We look for the biaxial strain in the (0001) plane at which AuBSe2 (P3m1) has a mean nearest-neighbour distance of 2.21 Å. A deviation of up to 0.01 Å is accepted. Each run is a PBE+D3(BJ) calculation with the unnamed code. Runs are only possible at -4.5, -3, -1.5 and 0 %.

Run 1 is at 0 % and gives 2.26 Å. The search stands at a value that is too high. It is known that stretching a crystal usually moves its atoms apart. Following that, the next setting is -3 %. It gives 2.23 Å. A linear estimate from the last two points puts the target near -5.0 %. We run -4.5 %, the closest setting. It gives 2.21 Å. This value is close enough to the target of 2.21 Å. The search took three runs.